Which biaxial strain in the (0001) plane gives Si5Ge4C (R3m) a density of 3.666 g/cm³? A deviation of up to 0.009 g/cm³ is accepted. The density is calculated with PBE in CP2K. Runs are possible only at 0, +1, +2 and +3 %.

The first setting tried is 0 %. It yields 3.732 g/cm³. The value so far is too high. Since stretching a crystal usually lowers its density, the next setting is +1 %. It gives 3.672 g/cm³. This is within the tolerance. The search ends.